On the share of Si replaced by Sn needed for a given band gap in SiGe (zinc blende)

Calculations with HSE06 in the unnamed plane-wave code are used to find at which share of Si replaced by Sn the band gap of SiGe (zinc blende) comes to 0.77 eV, within 0.05 eV. Runs could be performed at 0, 25, 50, 75 and 100 % and at no other settings.

At 50 %, the first run yields 0.56 eV.

With the result too low and no direction yet known, a second run is made at 100 %, giving 0.00 eV.

By a linear estimate from the last two runs, the target lies at about 31 %. At 25 %, the nearest setting available, the value is 0.78 eV.

At 25 %, with 0.78 eV, the target of 0.77 eV is met.